Target: a volume per atom of 9.024 Å³ for VBO3 (R-3c), within 0.009 Å³. Variable: biaxial strain in the (0001) plane. Method: PBE in Quantum ESPRESSO. Runs are available only at -1, -0.5, 0, +0.5 and +1 %.

Run 1 at 0 % yields 9.107 Å³. The result so far is too high, and stretching a crystal usually gives it more volume. This points to -0.5 %, which gives 9.063 Å³.

From a straight line through the two latest results, the target is expected near -0.94 %. At -1 %, the nearest setting available, the result is 9.020 Å³. The target was 9.024 Å³. This result is within tolerance, and the search stops here.